At which strain along [001] under uniaxial stress does the transverse strain of Ni5Ge3 (C2/c) reach 0.369 %, within 0.060 %? Calculations with PBEsol in VASP 6.6.1 answer this. The available settings are -2, -1, +1 and +2 %. No others can be used.

At -2 %, the first run yields 0.665 %. The current result is too high. Because a crystal that is stretched in one direction usually shrinks across it, the search turned to +1 %, which gave -0.312 %. A linear estimate from the last two runs points to about -1.1 %. We run the closest setting, -1 %, and get 0.332 %. This matches the target within the tolerance, so the search ends after three runs.